The volume per atom of K3NaCu4Mo4N8 (I-4m2) depends on the pressure, and PBE runs in VASP are used to find where it reaches 16.483 Å³, within 0.060 Å³. The set of permitted settings is limited to 0, 1.5, 3, 4.5 and 6 GPa.

The first run, at 6 GPa, gives 15.227 Å³.

The current value is too low. Since pressure lowers the volume per atom, the next run uses 3 GPa, which gives 15.797 Å³.

The linear estimate from the last two runs is about -0.6 GPa. The run at 0 GPa, the closest available setting, gives 16.518 Å³.

That lies within the tolerance, which ends the search.

All runs from the steps above are collected in the following table in chronological order.

| pressure (GPa) | volume per atom (Å³) |
|---|---|
| 6 | 15.227 |
| 3 | 15.797 |
| 0 | 16.518 |